Screen of crystals of space group P4/mmm that contain chlorine by volume per atom

Among 13 crystals of space group P4/mmm that contain chlorine, one with a volume per atom within 0.500 Å³ of 28.834 Å³ is sought. Calculations with LDA in VASP 6.6.1 are run for one candidate at a time.

Known values of mean atomic mass for all candidates are listed here.

| candidate | mean atomic mass (u) |
|---|---|
| K2HCl | 28.7 |
| Mg2SnPCl3 | 43.5 |
| Na2AlTlCl6 | 49.0 |
| Rb2CaCdCl6 | 53.6 |
| Cs2LiBiCl6 | 69.4 |
| RbNaPb2Cl6 | 73.6 |
| CsPbBrCl2 | 98.2 |
| Na2AlAuCl6 | 48.3 |
| Na2CaH2Cl2 | 22.7 |
| CsPbBr2Cl | 107.1 |
| Rb2LiBiCl6 | 60.0 |
| K2LiBiCl6 | 50.7 |
| RbKPb2Cl6 | 75.2 |

Within crystals of space group P4/mmm that contain chlorine, earlier results point to a larger volume per atom for those with a higher mean atomic mass, in most cases. This serves as a guide in the search.

The first candidate is Rb2LiBiCl6, and its volume per atom comes out as 28.315 Å³. With the result too low, RbNaPb2Cl6 follows, having a higher mean atomic mass of 73.6 u. It gives 33.458 Å³. With the result too high, Cs2LiBiCl6 follows, having a lower mean atomic mass of 69.4 u. It gives 28.764 Å³. This is the crystal that was looked for, so the search ends here.